Finding a crystal with the right effective hole mass among crystals of three elements

Using WC in Quantum ESPRESSO, we calculate the effective hole mass of one candidate at a time, looking among 10 crystals of three elements for one that gives 0.17 mₑ within 0.04 mₑ. Earlier calculations give the minimum direct gap for every candidate, as shown in the following table.

| candidate | minimum direct gap (eV) |
|---|---|
| ZnSiN2 (P3m1) | 0.69 |
| ZrSO (half-Heusler) | 1.52 |
| CaMg2Sb2 (P-3m1) | 1.40 |
| Al2PN (Pmc2_1) | 0.62 |
| BaTiO3 (cubic perovskite) | 1.92 |
| GaInP2 (P3m1) | 0.60 |
| CaMg2Bi2 (P-3m1) | 0.50 |
| CaBe2P2 (P-3m1) | 1.38 |
| AgNO3 (R3m) | 2.09 |
| TiCoSb (half-Heusler) | 1.80 |

For crystals of three elements, earlier results suggest that a larger minimum direct gap usually goes with a larger effective hole mass. This helps us decide which candidate to try.

We start with ZnSiN2. The calculation gives 0.60 mₑ.

To bring the value down toward the target, we try CaMg2Bi2, with a smaller minimum direct gap of 0.50 eV. The result is 0.09 mₑ.

A linear estimate from the last two results suggests a minimum direct gap of about 0.53 eV. Among the crystals still left, GaInP2 is nearest, at 0.60 eV. Its result is 0.19 mₑ.

This crystal matches the target closely enough, and the search is complete.